Using GPAW with WC, the band gap was computed candidate by candidate to find which of 13 crystals of space group I-42d comes to 1.318 eV within 0.070 eV. All crystal structures were relaxed beforehand with r2SCAN.

Already available for all candidates is the mean atomic mass, as listed here.

```
candidate  mean atomic mass (u)
InAgSe2                    95.2
GaAuTe2                   130.5
SnS2                       60.9
MgGeBi2                   128.7
CuInS2                     60.6
BeSiAs2                    46.7
MgGeP2                     39.7
GeSnP2                     63.3
GePbP2                     85.4
Lu2SnTe                   149.1
GeS2                       45.6
TiS2                       37.3
GaCuS2                     49.3
```

Among crystals of space group I-42d, a higher mean atomic mass has mostly gone with a smaller band gap in earlier results, and the choice of candidates follows this trend. The search opens with GaCuS2, whose band gap comes out at 0.787 eV. Since the value is below the target, the next choice is TiS2, whose mean atomic mass is lower at 37.3 u. The result is 1.468 eV. A straight line through the last two results puts the target at a mean atomic mass of about 39.9 u. Of the remaining candidates, MgGeP2 comes nearest (39.7 u) and gives 1.334 eV. Because this result lies within the tolerance, this crystal is the one sought, identified after three runs.